The question here is which biaxial strain in the (001) plane brings the band gap of SiGe2SnO8 (C2/m) to 2.6 eV within 0.1 eV, and we address it with LDA in CP2K. Because the runs could be performed only at -3, -1.5, 0, +1.5 and +3 %, the search for the wanted value is restricted to these settings.

The search opens with a run at 0 %, which gives 2.0 eV.

The result lies below the target, and with only one run the direction is unknown, so a second run follows at −3 %, giving 2.6 eV. The result falls within the tolerance, which ends the search after two runs.